At which pressure does TiCo2Sn (Heusler) have a density of 8.528 g/cm³, to within 0.010 g/cm³? Calculations with PBE in VASP are used to answer this. Runs are possible only at the following settings: 0, 1.5, 3 and 4.5 GPa.

Starting at 0 GPa, the calculation gives 8.376 g/cm³. At present the value is too low. Physics tells us that pressure raises the density, so 3 GPa comes next. Its result is 8.523 g/cm³. With this result inside the tolerance, no further runs are needed.